### Finding the pressure at which HfC (rock salt) has the Young's modulus we want

Here is the question. At which pressure does the Young's modulus of HfC (rock salt) reach 502.1 GPa, within 3.0 GPa? We answer it with PBEsol calculations in VASP. The catch is that runs exist for 0, 4, 8 and 12 GPa and for nothing in between.

The first run is at 0 GPa. It gives 466.1 GPa. At the extreme setting used first, the computed value is too low. The remaining settings lie on a single side, and 4 GPa is taken next. It gives 484.9 GPa. The last two runs define a straight line. That line reaches the target around 7.7 GPa. So we go to 8 GPa, which gives 502.9 GPa. That result falls inside the tolerance. The search ends here, with three runs in total.